# Selecting from crystals that contain boron by minimum direct gap

Which of 15 crystals that contain boron has a minimum direct gap of 2.032 eV, within 0.200 eV? We compute the minimum direct gap one candidate at a time with PBEsol in Quantum ESPRESSO.

Earlier calculations give the mean nearest-neighbour distance of each candidate:

```
candidate   structure  mean nearest-neighbour distance (Å)
B5SbAs2P2       I-4m2                                 2.04
Ga2BAs2P         Imm2                                 2.18
LiGeBO4           I-4                                 1.59
BPO4           P3_121                                 1.48
Al2BAs3          P3m1                                 2.27
BC2N             Pmm2                                 1.54
Sc2BN3           P3m1                                 1.82
In2BN3         P6_3mc                                 1.85
MgHfB2O6          R-3                                 1.53
BAs              R-3m                                 1.91
Al3BAs4           R3m                                 2.31
Al3B2As3P2        R3m                                 2.19
AlB2AsP2        I-4m2                                 2.08
BAs          wurtzite                                 2.06
Sc2BN3         P6_3mc                                 1.82
```

The choice is guided by earlier results for crystals that contain boron: where the mean nearest-neighbour distance is larger, the minimum direct gap is mostly smaller.

We start with Sc2BN3 (P6_3mc), which gives 2.749 eV. Above the target, hence BAs (R-3m) next, whose mean nearest-neighbour distance of 1.91 Å is larger. Result: 1.907 eV. The result is within tolerance, so this is the crystal sought, and the search ends after two runs.